Using PBEsol in Quantum ESPRESSO, we calculate the ionisation energy of 12 films that contain caesium one by one until a value of 4.7 eV, within 0.1 eV, is found.

Earlier calculations provide the band gap of each candidate, listed as follows.

| candidate | crystal structure | film | band gap (eV) |
|---|---|---|---|
| CsBrF6(11-20) | R-3 | 4.0 Å | 3.70 |
| CsPbBr3(100) | I4/mcm | 8.1 Å | 2.56 |
| CsF(110) | rock salt | 12.6 Å | 4.49 |
| Cs2BrClO6(010) | Cm | 6.4 Å | 4.40 |
| CsLaCdN2(100) | Cmc2_1 | 7.4 Å | 0.30 |
| Cs3HF2(001) | Immm | 19.2 Å | 2.22 |
| Cs2SnI6(111) | Fm-3m | 13.3 Å | 0.25 |
| CsInSe3(010) | P2_1/c | 11.8 Å | 1.60 |
| Cs2PtH6(110) | Fm-3m | 6.3 Å | 3.90 |
| CsInTe3(010) | P2_1/c | 13.3 Å | 1.16 |
| CsCrCl3(010) | C2/m | 7.1 Å | 0.28 |
| CsReN2F2(001) | C2/c | 12.2 Å | 1.62 |

Earlier results for films that contain caesium link a larger band gap to a higher ionisation energy in most cases, and the candidates are chosen accordingly.

We start with CsBrF6(11-20), which gives 8.1 eV.

This is above the target, so a crystal with a smaller band gap is next: CsCrCl3(010), with 0.28 eV. It gives 3.7 eV.

From the last two results, a linear estimate suggests a band gap of about 1.06 eV. Among the remaining crystals, CsInTe3(010) (1.16 eV) is closest, and its value is 4.3 eV.

The linear estimate from the last two results places the target near a band gap of 1.75 eV. The closest remaining candidate is CsReN2F2(001), at 1.62 eV, which yields 5.1 eV.

Drawing a straight line through the last two points gives a band gap of about 1.39 eV for the target. CsInSe3(010), with 1.60 eV, is the nearest of those left and gives 4.7 eV.

This matches the target of 4.7 eV, so the search ends with this crystal.